This example shows how to search for the pressure that brings the change in volume per atom of ZnS (zinc blende) to -9.11 %, within 0.30 %. Each run is an LDA calculation in CP2K. Runs are possible at 2.5, 5, 7.5 and 10 GPa, and at no other settings in between or beyond these.

We begin at 5 GPa, which gives -4.99 %. Too high, then. One run alone does not show the direction, so we also run at 7.5 GPa, which gives -7.05 %. Fitting a straight line to the last two runs puts the target at about 10.0 GPa. Running at the nearest available setting, 10 GPa, we obtain -8.91 %. This is within the tolerance, so the search ends here.